# Screening crystals that contain zinc for a specified longitudinal speed of sound

It was to be found which of 14 crystals that contain zinc reaches a longitudinal speed of sound of 4.37 km/s, within 0.10 km/s. For this, the candidates were calculated one at a time with PET-OMat-S, using UPET.

Known values of the mean atomic mass for all candidates are listed below.

| candidate | structure | mean atomic mass (u) |
|---|---|---|
| ZnCuP | half-Heusler | 53.3 |
| ZnGeSbP | I2_12_12_1 | 72.7 |
| Zn2AuPtGe2 | R3m | 111.3 |
| Zn4Te2SeS | P1 | 78.5 |
| Zn3SeS2 | Imm2 | 56.5 |
| Mg3ZnO4 | Pm-3m | 25.3 |
| ZnHgTeS | R3m | 106.4 |
| ScZn2CuSe4 | I-42m | 69.4 |
| Mg2Zn5CdTe8 | R3m | 94.3 |
| ZnAg3 | Cmmm | 97.2 |
| SrMgZnN2 | P2/m | 41.1 |
| ZnCdSeS | Pmm2 | 72.2 |
| Zn2NiCu | Pmmm | 63.2 |
| MgZn3O4 | Pm-3m | 35.6 |

Among crystals that contain zinc, earlier results indicate that the longitudinal speed of sound is mostly lower where the mean atomic mass is higher. This served as a guide in the search. A value of 3.32 km/s was obtained for Zn2AuPtGe2, the first candidate. Too low a result was obtained, and the next candidate, Mg2Zn5CdTe8, was picked for its lower mean atomic mass of 94.3 u. Its result is 3.53 km/s. By a linear estimate through the last two results, the target lies at a mean atomic mass of about 26.3 u. Among the remaining candidates, Mg3ZnO4 is closest, at 25.3 u, and gave 8.19 km/s. A straight line through the last two results puts the target at a mean atomic mass of about 81.9 u. Of the candidates left, Zn4Te2SeS comes nearest (78.5 u), and it gave 4.04 km/s. The last two results, joined by a straight line, reach the target at a mean atomic mass of about 74.3 u. The candidate nearest to this, ZnGeSbP (72.7 u), gave 4.41 km/s. This agrees with the target of 4.37 km/s within the tolerance, and the search was concluded with this crystal. In total, five runs were made.